Which of 12 crystals that contain germanium has a band gap of 2.41 eV, within 0.08 eV? Candidates are calculated one by one with HSE06 in the unnamed plane-wave code. Geometry came from a prior rVV10 relaxation.

Mean atomic mass is already known for all candidates:

| candidate | structure | mean atomic mass (u) |
|---|---|---|
| HfTiGe2Te8 | Cm | 116 |
| ScGe2SbS5 | P3m1 | 52 |
| ScGe2SbTe5 | P3m1 | 106 |
| GeSe | wurtzite | 76 |
| GePbSe2 | R3m | 109 |
| GeSnTeSe | R3m | 99 |
| Ge3Sn5O8 | Cm | 59 |
| GeSnO4 | P-3m1 | 43 |
| Ga4GeTe7 | P-3m1 | 104 |
| GeBiSbTe4 | R3m | 131 |
| Sc2Ge2Te5 | P-3m1 | 97 |
| ZnGeO2 | P2_1/m | 43 |

Earlier results on crystals that contain germanium show a trend: where mean atomic mass is higher, band gap is mostly smaller. Candidates are chosen with this in mind.

The first crystal calculated is GeSnO4, with a band gap of 2.99 eV. This is too high, so a crystal with a higher mean atomic mass comes next: Ge3Sn5O8, whose mean atomic mass is 59 u. It gives 2.46 eV. Match found after two runs: this is the crystal that was sought.